Here the task is to tune the share of Se replaced by S until the band gap of Bi2Te2Se (single layer) is 1.024 eV, within 0.005 eV. The runs are done with PBE in CP2K 2026.2. The crystal structures had been relaxed with PBEsol before these calculations. In this exercise, calculations are limited to 0, 33.3, 66.7 and 100 %.

The calculation at 66.7 % comes out at 0.991 eV. Too low so far. Since one run says nothing about the direction, we add a run at 0 %. It gives 0.929 eV.

The result moved away from the target, so we switch sides and calculate at 100 %. It gives 1.024 eV. This is within the tolerance, so the search ends here.